## Crystals of space group R-3c that contain oxygen: a search by volume per atom

The question is which of 11 crystals of space group R-3c that contain oxygen has a volume per atom of 12.02 Å³, to within 0.20 Å³. To answer it, we calculate the volume per atom candidate by candidate, using PBE+U in VASP. The mean atomic mass is already known for every candidate. Here it is:

\begin{tabular}{lr}
\hline
candidate & mean atomic mass (u) \\
\hline
Sr4MnO6 & 46 \\
Sr3MnSnO6 & 48 \\
Sr3VMnO6 & 42 \\
Ca3GaFeO6 & 31 \\
Ca3MnPtO6 & 42 \\
Ba3MnIrO6 & 69 \\
Ba3MnPtO6 & 69 \\
Sr3VPdO6 & 47 \\
Ba3YNiO6 & 60 \\
Sr3MnPtO6 & 55 \\
Ca3CrCoO6 & 30 \\
\hline
\end{tabular}

Earlier results for crystals of space group R-3c that contain oxygen show that those with a higher mean atomic mass mostly have a larger volume per atom. We use this to guide our choice.

For Ba3YNiO6, the first one we try, the volume per atom is 16.23 Å³. The value is above the target. We move to a lower mean atomic mass and pick Ca3CrCoO6, with 30 u, which gives 11.93 Å³. This crystal meets the target of 12.02 Å³, so no more candidates need to be checked. In total the search took two runs.